**Adjusting biaxial strain in the (001) plane to reach a target maximum zone-centre phonon frequency without LO shift in BaTiO3 (Amm2)**

This search looks for the biaxial strain in the (001) plane that brings the maximum zone-centre phonon frequency without LO shift of BaTiO3 (Amm2) to 527.64 cm⁻¹ within 2.00 cm⁻¹. All runs use PBEsol in VASP. For now, the runs are limited to the settings -2.4, -1.6, -0.8 and 0 %.

At -1.6 %, the first result is 531.18 cm⁻¹. The result lies above the target. To find out which way to move, a second run is made at -2.4 %, giving 542.93 cm⁻¹.

Going the other way instead, the run at -0.8 % gives 522.33 cm⁻¹. At this point the search stops with no setting inside the tolerance. For the neighbours -1.6 % and -0.8 % the results enclose 527.64 cm⁻¹, and the nearer one is -1.6 %, with 531.18 cm⁻¹. Drawing a straight line between the two results gives about -1.28 % for the target.